The aim was to find which of 14 crystals that contain gallium had a band gap of 0.43 eV, within 0.09 eV. The band gap was calculated for one candidate at a time with r2SCAN+rVV10 in VASP 6.6.1. These calculations used structures relaxed previously with PBE. For all candidates the mean atomic mass was known in advance:

| candidate | mean atomic mass (u) |
|---|---|
| ScGa6InN8 (R-3m) | 43 |
| GaInCu2O4 (P-3m1) | 47 |
| GaIn2Sb2P (Imm2) | 96 |
| Ga2CdTe4 (I-4) | 109 |
| GaInBiAs (Pmm2) | 117 |
| GaB5P6 (Cm) | 26 |
| Al3GaSb3As (R3m) | 74 |
| YGaInN3 (Imm2) | 53 |
| Mn3Ga (Pm-3n) | 59 |
| GaCo (CsCl type) | 64 |
| GaAlSb2 (R3m) | 85 |
| AlGa4N5 (R3m) | 38 |
| Al2GaInN4 (I-42m) | 37 |
| GaW4Te8 (F-43m) | 140 |

The candidates were ordered using earlier results for crystals that contain gallium: in those, a higher mean atomic mass mostly meant a smaller band gap.

GaInCu2O4 came first and gave a band gap of 0.59 eV. This was too high, so a crystal with a higher mean atomic mass came next: YGaInN3, whose mean atomic mass was 53 u. It gave 0.92 eV. With YGaInN3, the result moved away from the target despite its mean atomic mass. The rule of thumb did not hold here, and the search went on. Being too high, the result pointed to a higher mean atomic mass. Al3GaSb3As (74 u) was calculated next and gave 0.45 eV. This one fell within the tolerance and was taken as the result of the search for 0.43 eV.